We searched among 13 crystals that contain indium for one with a band gap of 2.951 eV, within 0.200 eV, calculating the band gap with r2SCAN in the unnamed plane-wave code for one candidate at a time.

The following table gives, for each candidate, the mean nearest-neighbour distance known from earlier calculations.

| candidate | structure | mean nearest-neighbour distance (Å) |
|---|---|---|
| Al5InP6 | Cm | 2.38 |
| InCuTe2 | P-4m2 | 2.65 |
| Sc3AlInN5 | R3m | 2.21 |
| Ga3InO6 | R-3 | 1.95 |
| Ga2In2Sb2AsP | Cm | 2.55 |
| AlInSbN | P3m1 | 2.16 |
| Ga2In2Sb3As | Pmm2 | 2.66 |
| Al5InP6 | C222 | 2.39 |
| GaInN2 | P-4m2 | 2.02 |
| Ga3InSb4 | P3m1 | 2.68 |
| GaInF6 | R-3 | 1.91 |
| In2SiF6 | Fm-3m | 1.99 |
| In3AsP2 | I-4m2 | 2.58 |

Among crystals that contain indium, earlier results indicate that a larger mean nearest-neighbour distance is mostly accompanied by a smaller band gap. This relation was used to select the next candidate.

The search started with Al5InP6 (Cm), whose band gap comes out as 1.734 eV. As the value lies below the target, the search continued with AlInSbN, which has a smaller mean nearest-neighbour distance of 2.16 Å and gives 0.000 eV. The value for AlInSbN departs further from the target, against the expected trend, so the mean nearest-neighbour distance evidently does not determine the outcome on its own. We nevertheless continued the search. As the value lies below the target, the search continued with GaInF6, which has a smaller mean nearest-neighbour distance of 1.91 Å and gives 5.531 eV. A straight line through the last two results puts the target at a mean nearest-neighbour distance of about 2.03 Å. Of those left, GaInN2 comes nearest (2.02 Å), and it gives 0.659 eV. This is below the target, so we turned to a crystal with a smaller mean nearest-neighbour distance, namely Ga3InO6 (1.95 Å), which gives 2.818 eV. With agreement within the tolerance, this crystal is the one sought, found after five runs.